Problem: at which strain along [1-100] under uniaxial stress does the volume per atom of NaLuS2 (R-3m) reach 22.1 Å³, to within 0.1 Å³? We answer this with r2SCAN calculations in VASP. Keep in mind that calculations are available only at 0, +1.5, +3 and +4.5 %, so the answer has to be one of these settings.

We start at 0 % and obtain 21.6 Å³. So far the result is too low. Recall that stretching a crystal usually gives it more volume. Following that, we try +1.5 % next and obtain 21.8 Å³. We moved in the right direction but fell short, so the next run is at +3 %, further on. It gives 21.9 Å³. Since the last step helped but did not reach the target, we push on to +4.5 % and get 22.1 Å³. This meets the target of 22.1 Å³ within the tolerance, so no further runs are needed.